Minimum direct gap across crystals of space group P2_12_12_1: looking for a match to the target

This entry follows a search among 10 crystals of space group P2_12_12_1 for a minimum direct gap of 3.798 eV, to within 0.050 eV. Each candidate was calculated in turn with r2SCAN in the unnamed plane-wave code.

The table lists the mean nearest-neighbour distance of the candidates, as obtained in earlier calculations.

| candidate | mean nearest-neighbour distance (Å) |
|---|---|
| TeO2 | 1.875 |
| Na2PbO2 | 2.213 |
| SeO2 | 1.676 |
| Rb2SnO2 | 2.349 |
| HfTiO4 | 1.956 |
| KSi2BO6 | 1.649 |
| Li2PbO2 | 1.975 |
| Rb2PbO2 | 2.407 |
| TiSnO4 | 1.948 |
| Ba3B2As4 | 2.319 |

Earlier results for crystals of space group P2_12_12_1 show that those with a larger mean nearest-neighbour distance mostly have a smaller minimum direct gap. This guides the choice of the next candidate.

First in line is Na2PbO2. Its minimum direct gap is 2.811 eV.

Below the target, so the search turns to a smaller mean nearest-neighbour distance. For Li2PbO2, with a mean nearest-neighbour distance of 1.975 Å, the result is 2.472 eV.

Here Li2PbO2 moved the result away from the target, against expectation from the rule of thumb. The mean nearest-neighbour distance alone does not settle it, and we go on. Since the value is too low, the next candidate should have a smaller mean nearest-neighbour distance. That is SeO2, at 1.676 Å, and it yields 3.816 eV.

This crystal meets the target of 3.798 eV and is the one we wanted. The search took three runs.